# Selecting by effective electron mass from a set of crystals that contain cadmium

The task is to find, among 10 crystals that contain cadmium, one whose effective electron mass is 0.85 mₑ to within 0.01 mₑ. Each candidate is calculated in turn with PBE in VASP 6.6.1.

The table below lists the band gap for each candidate, taken from earlier calculations.

| candidate | band gap (eV) |
|---|---|
| Mg3Cd3TeSe2S3 (P31m) | 1.370 |
| Ca8ZnCdO10 (R-3m) | 2.569 |
| BeCdTeSe (Pmm2) | 0.955 |
| Mg2In2CdSiO8 (Cm) | 1.405 |
| Mg2Cd3Te4Se (R3m) | 0.605 |
| Zn3CdTe4 (R3m) | 0.743 |
| Zn3Cd2Se2S3 (R3m) | 0.682 |
| Cs4CdHgTe2 (R-3m) | 1.690 |
| RbCdGeAs2 (P-1) | 0.712 |
| ZnCdPb6Se8 (P2/m) | 0.476 |

We can be guided by a trend seen before in crystals that contain cadmium: those with a larger band gap mostly have a larger effective electron mass.

A calculation for Mg2Cd3Te4Se comes first and yields 0.10 mₑ. This is too low, so we turn to a crystal with a larger band gap: Ca8ZnCdO10, with 2.569 eV. It gives 0.85 mₑ. This crystal meets the requirement, and we stop here after two runs.